### Memo: strain along [0001] under uniaxial stress needed to reach a target uniaxial stress for WSiGe (P3_212)

Question: at which strain along [0001] under uniaxial stress does the uniaxial stress of WSiGe (P3_212) reach −4.798 GPa, within 0.500 GPa? Calculations with PBEsol in the unnamed plane-wave code are used to answer it. Runs are available only at -1.5, -0.75, +0.75 and +1.5 %.

First, at +1.5 %: 4.342 GPa. The value so far is too high. Since more stretching needs more tensile stress, the next run moves to −0.75 %, which gives −2.417 GPa.

From the last two points, a linear estimate places the target at about −1.54 %. The run at −1.5 %, the closest setting, returns −4.979 GPa. That meets the target: at −1.5 %, the result is −4.979 GPa, after three runs in total.

For reference, the runs are tabulated here in the sequence in which they were carried out.

| strain (%) | uniaxial stress (GPa) |
|---|---|
| 1.5 | 4.342 |
| −0.75 | −2.417 |
| −1.5 | −4.979 |